**Search among crystals of two elements for a wanted transverse speed of sound**

The search covers 13 crystals of two elements. Sought: a transverse speed of sound of 3.488 km/s within 0.090 km/s, calculated with MACE-MPA-0 in MACE, one candidate per run.

Mean nearest-neighbour distance of each candidate, from earlier calculations:

| candidate | mean nearest-neighbour distance (Å) |
|---|---|
| TaFe2 (cubic Laves) | 2.55 |
| Ni3Cu4 (I4/mmm) | 2.51 |
| CsZn2 (cubic Laves) | 3.39 |
| Fe2Ni3 (R-3m) | 2.52 |
| Ga3Au (Amm2) | 2.73 |
| CoRu (NiAs type) | 2.58 |
| CrNi3 (Pmmn) | 2.49 |
| CdCo (P6/mmm) | 2.63 |
| In3Te4 (Fd-3m) | 2.92 |
| Ti2Mo5 (C2/m) | 2.71 |
| LuY (P-3m1) | 3.43 |
| Ge9Sn (Imm2) | 2.49 |
| Ni7Ru (Fm-3m) | 2.52 |

Guide for the search: in crystals of two elements, earlier results pair a larger mean nearest-neighbour distance mostly with a lower transverse speed of sound.

First run on Ni3Cu4: 2.651 km/s.

Being below the target, this result points to a crystal with a smaller mean nearest-neighbour distance. CrNi3, whose mean nearest-neighbour distance is 2.49 Å, gives 3.440 km/s.

This crystal meets the target within tolerance, found after two runs. End of search.